We want to find the share of Al replaced by Ga at which Al2AsP (R3m) has a density of 3.9 g/cm³, give or take 0.1 g/cm³. To get there, we run r2SCAN+rVV10 in the unnamed code. The runs are limited to 0, 25, 50, 75 and 100 %, with nothing in between.

First try: 100 %, which gives 4.8 g/cm³. Here the first run already used the outermost setting and landed too high. With only one side left to try, we take 50 %, and the result is 3.9 g/cm³. This result meets the target within the tolerance, and with two runs made, we're finished.